At which strain along [100] under uniaxial stress does the density of ZrTiSe4 (I-4m2) reach 5.37 g/cm³, within 0.01 g/cm³? PBEsol calculations in Quantum ESPRESSO are used to find out. The accessible settings are limited to -1.5, 0, +1.5 and +3 %.

The first run, at -1.5 %, gives 5.41 g/cm³. The search moves to +1.5 %, because the value is too high and stretching a crystal usually lowers its density. The result there is 5.32 g/cm³. A straight line through the last two results puts the target near -0.2 %. We run the nearest available setting, 0 %, and get 5.37 g/cm³. The tolerance is met, and the search concludes.